Minimum direct gap of CdTe (zinc blende) as a function of thickness of a film with (110) faces

We search for the thickness of a film with (110) faces that brings the minimum direct gap of CdTe (zinc blende) to 2.025 eV ± 0.030 eV, using revPBE+D3(BJ) in VASP. Before these calculations, the structures were relaxed with PBE. The accessible settings are limited to 4.7, 7, 9.4 and 11.7 Å.

The first run, at 7 Å, gives 1.553 eV. With the value too low and only one point so far, the next calculation is placed at 4.7 Å, which yields 2.017 eV. This is within the tolerance, so the search ends after two runs.